The question addressed here is which of 12 sheets that contain nitrogen has a density of states near the Fermi level of 0.19 states/eV per atom, within 0.02 states/eV per atom. The density of states near the Fermi level is calculated with PBE+D3(BJ) in VASP 6.6.1, one candidate at a time.

The mean nearest-neighbour distance of each candidate is known from earlier calculations and is listed below.

```
candidate,form,mean nearest-neighbour distance (Å)
VSbN2Cl2,single layer,2.24
ZrTiTe2N,3 layers,2.48
NbWN2Cl2,2 layers,2.18
NbBrN,"parallel, Br over N",2.28
Bi3N4,"turned 180°, N over Bi",2.32
TaIN,2 layers,2.36
NbIN,single layer,2.35
MgSe3N,2 layers,2.05
Y2BBr2N,2 layers,2.19
InPN2,2 layers,1.81
HfPbPN,2 layers,2.43
NiBBiN,2 layers,1.89
```

The choice is guided by earlier results for sheets that contain nitrogen, in which those with a larger mean nearest-neighbour distance mostly also have a higher density of states near the Fermi level.

For Bi3N4, the first candidate, the calculated density of states near the Fermi level is 0.57 states/eV per atom.

With the value too high, NbWN2Cl2 is chosen next for its smaller mean nearest-neighbour distance of 2.18 Å. Its result is 0.30 states/eV per atom.

The result lies above the target. Moving to a smaller mean nearest-neighbour distance, the next candidate is MgSe3N, at 2.05 Å, and it gives 0.19 states/eV per atom.

The search is complete, since this crystal meets the target, 0.19 states/eV per atom.